Which of 13 crystals of space group P3m1 has an elastic constant C13 of 31.20 GPa, within 3.00 GPa? The candidates were calculated one at a time with PET-OMAD-S in UPET 0.3.1 to answer this.

Previous calculations supply the volume per atom for all candidates, listed in the table that follows.

| candidate | volume per atom (Å³) |
|---|---|
| CdSiN2 | 12.032 |
| Ga5InSbAs5 | 24.577 |
| ScIn2N3 | 15.049 |
| Mg3TeS2 | 25.772 |
| SiGePbC | 19.702 |
| Zn3HgSe4 | 23.876 |
| Si3GeSnC3 | 13.911 |
| Al3PN2 | 13.243 |
| MgCd2SeS2 | 25.134 |
| KAu3IN | 27.441 |
| BeGeBi2 | 27.647 |
| YSc2In3N6 | 12.364 |
| GeSnPb4 | 36.894 |

The choice of candidates was guided by a trend seen earlier for crystals of space group P3m1: where the volume per atom is larger, the elastic constant C13 is mostly lower.

Starting with Al3PN2, the calculation yields 73.23 GPa.

Being too high, the result leads to Zn3HgSe4, a candidate with a larger volume per atom of 23.876 Å³. Its calculation gives 36.26 GPa.

A linear estimate from the two latest results places the target near a volume per atom of 25.331 Å³, so MgCd2SeS2, whose volume per atom of 25.134 Å³ is the closest among those remaining, is next. It gives 38.81 GPa.

With MgCd2SeS2, the value moves away from the target rather than toward it, so the volume per atom cannot be the whole story. The search therefore continues. To bring the value down, the search moves to a larger volume per atom and takes KAu3IN (27.441 Å³), which gives 11.69 GPa.

A linear estimate based on the last two results suggests a volume per atom of about 25.781 Å³. The nearest remaining candidate is Mg3TeS2, at 25.772 Å³, with a result of 31.18 GPa.

That matches 31.20 GPa within the tolerance, so this crystal is the one being looked for.